The aim is to find, among 9 crystals that contain bromine, one whose effective electron mass comes to 0.213 mₑ, within 0.010 mₑ. I ran r2SCAN in VASP 6.6.1 for one candidate at a time.

Here are the candidates with their band gap, as found in earlier calculations:

| candidate | band gap (eV) |
|---|---|
| Mg4AsBr4Cl (P-6) | 2.5 |
| Li4Br3Cl (Pm-3m) | 6.3 |
| KLi3Br4 (Pm-3m) | 5.0 |
| YAg3Br6 (Fm-3m) | 0.6 |
| AgBr (rock salt) | 1.2 |
| Ag4BrCl3 (P-43m) | 1.6 |
| RbGeBr3 (cubic perovskite) | 0.6 |
| MgInBr3 (Pnma) | 2.3 |
| LaCBrN2 (P2_1/m) | 3.7 |

In my earlier results for crystals that contain bromine, those with a larger band gap mostly also have a larger effective electron mass. I used this to guide the choice, but only within crystals that contain bromine.

1. I started with Mg4AsBr4Cl, whose effective electron mass came out as 0.282 mₑ.
2. Too high. I picked MgInBr3 next, with a smaller band gap of 2.3 eV, and obtained 0.543 mₑ.
3. The result for MgInBr3 moved away from the target, against the rule of thumb, so the band gap is not all that counts here. I carried on with the search regardless. To bring the value down, I turned to a crystal with a smaller band gap. That was AgBr, at 1.2 eV, which gave 0.219 mₑ.

That matches the target of 0.213 mₑ within the tolerance, which makes this crystal the one sought. The search took three runs.